The task is to find which of 11 crystals that contain hafnium has a formation energy of −1.78 eV/atom, within 0.10 eV/atom. The formation energy is calculated for one candidate at a time with HSE06 in the unnamed code.

Values of volume per atom for each candidate, from earlier calculations, are listed below.

| candidate | volume per atom (Å³) |
|---|---|
| La2MgHfO6 (R-3) | 13.05 |
| BaHf2PbO6 (Imm2) | 14.47 |
| ZrHfTiN3 (Imm2) | 11.01 |
| ZrHfNb2N4 (P3m1) | 11.05 |
| Hf3WO8 (Immm) | 12.30 |
| Hf4CN2 (I-4m2) | 13.56 |
| HfW2N (Cmmm) | 14.56 |
| HfZn3AlGa2 (C2/m) | 18.22 |
| HfTi2NiSi4 (Pm) | 15.17 |
| Hf5S4 (I4/m) | 19.60 |
| ScHfSn (P4/nmm) | 23.41 |

Earlier results for crystals that contain hafnium show that those with a larger volume per atom mostly have a higher formation energy. This guides the choice of candidates.

First run: HfW2N, with a formation energy of −0.28 eV/atom.

Too high. Moving to a smaller volume per atom, the next run is ZrHfTiN3 (volume per atom 11.01 Å³), with a result of −1.78 eV/atom.

With this result the target of −1.78 eV/atom is met. This is the crystal sought.